I search 11 crystals that contain nickel for a net spin moment per atom of 1.34 μB, within 0.05 μB, calculating each candidate in turn with AM05 in SIESTA 5.4.2.

The table gives the volume per atom of each candidate, taken from earlier calculations.

```
candidate	structure	volume per atom (Å³)
Ba2NiMoO6	Fm-3m	12.868
FeNi2	cubic Laves	11.132
Sr2NiMoO6	Fm-3m	12.029
InNi9Sn2	P-6m2	13.400
BaSrNiMoO6	F-43m	12.453
Ni2Pt	P-3m1	12.190
NiPt	R-3m	12.934
FeNi2	Cmmm	10.617
CaCoNiAs2	I-4m2	16.078
Na2NiO2	I4/mmm	19.028
CaCoNiBi2	I-4m2	22.018
```

The choice follows what earlier results show for crystals that contain nickel, namely that the net spin moment per atom tends to fall as the volume per atom rises. My first run is for CaCoNiAs2, and the result is 0.17 μB. Below the target. A crystal with a smaller volume per atom comes next, FeNi2 (Cmmm) with 10.617 Å³, giving 1.32 μB. With this crystal the search is complete after two runs.